The task is to find the biaxial strain in the (0001) plane at which Si3Ge5 (R3m) has a mean nearest-neighbour distance of 2.412 Å, within 0.002 Å. The runs use PET-OMat-S in UPET. Runs can be done only at -1.5, 0, +1.5 and +3 %.

Starting at +3 %, the result is 2.446 Å. Known from physics: stretching a crystal usually moves its atoms apart. With the current value too high, the search moves to 0 % and obtains 2.427 Å. From the last two runs, a linear estimate gives about -2.4 %. Of the settings available, -1.5 % is nearest: 2.412 Å. The search therefore ends here, after three runs, with a result close enough to 2.412 Å.